# How to pick, from crystals of space group P4/mmm, a crystal with a given longitudinal speed of sound

This search asks which of 10 crystals of space group P4/mmm reaches a longitudinal speed of sound of 6.430 km/s, with a tolerance of 0.100 km/s. The calculations use PET-OMAD-S in UPET 0.3.1 and treat the candidates one by one. The following table lists the candidates together with their mean atomic mass, which is already known.

```
candidate   mean atomic mass (u)
HfTiC2                     62.59
TiRu6Mo                    93.78
AlCuAgPt                   98.37
NaSc2HgTe4                102.99
HfAlC2                     57.37
TiNbAl2Ru4                 74.88
RbKF2                      40.64
CsAg4Se3                  100.16
ZnPt                      130.23
ZrTaC2                     74.05
```

We can let earlier results guide the search. Among crystals of space group P4/mmm, those with a higher mean atomic mass have mostly shown a lower longitudinal speed of sound.

A first calculation for AlCuAgPt gives 4.393 km/s. That falls short of the target, so we move to a lower mean atomic mass and calculate HfAlC2 (57.37 u). The result is 6.505 km/s. This crystal therefore meets the target of 6.430 km/s within the tolerance, and the search stops after two runs.